The aim is a band gap of 2.29 eV for MgCdGeSnO6 (R3), within 0.01 eV, by changing the strain along [1-100] under uniaxial stress. Each setting was calculated with r2SCAN, using the unnamed code. For the crystal structures, a relaxation with another method, PBEsol, was done first. Keep in mind that we can only run the calculations at -2, -1, 0, +1 and +2 %, so the answer has to be one of those settings.

A first run at 0 % gives 2.25 eV. That is too low, and one run alone does not tell which way to go, so the second run is at −2 %. It gives 2.29 eV. Since this is within the tolerance, the search is finished, with two runs in total.